This report tracks a search: we vary the biaxial strain in the (001) plane for HfO2 (rutile) until its effective hole mass reaches 2.01 mₑ within 0.02 mₑ, calculating with rSCAN in VASP. At present the workflow accepts just the settings -0.8, 0, +0.8 and +1.6 %.

The first run, at 0 %, gives 1.93 mₑ. Since the value is too low and one point gives no direction, we make a second run at +0.8 %. It yields 1.98 mₑ. A linear estimate from the last two runs puts the target near +1.28 %. We run the nearest available setting, +1.6 %, and get 2.06 mₑ. The results for the neighbouring settings +0.8 % and +1.6 % straddle 2.01 mₑ, and neither is close enough. The search settles on +0.8 %, the closer of the two, with 1.98 mₑ. A linear fit between them reaches the target at about +1.10 %.